**Band gap among crystals of space group I-4**

Search among 10 crystals of space group I-4 for a band gap of 0.704 eV, within 0.100 eV. Each band gap is calculated separately, with PBE in GPAW. A relaxation with PBEsol preceded these calculations. Known beforehand: the mean atomic mass of every candidate.

```
candidate   mean atomic mass (u)
GaCu2BiSe4                 90.21
AlGaHgTe4                 115.38
SiGeS4                     38.16
AlNO4                      17.50
ZrGeSn2O8                  44.11
Si4GeC5                    24.50
HfTiGe2O8                  41.63
LaYScAlO6                  39.57
Ga4SbAsP2                  67.19
Li2AlInSe4                 58.95
```

Earlier results for crystals of space group I-4 show a trend. Those with a higher mean atomic mass mostly have a smaller band gap. This guides the choice.

The first candidate is HfTiGe2O8. Its band gap comes out at 2.700 eV. The result is above the target. So the next pick is GaCu2BiSe4, with a higher mean atomic mass of 90.21 u. It gives 0.726 eV. The tolerance is met, so this is the crystal we wanted.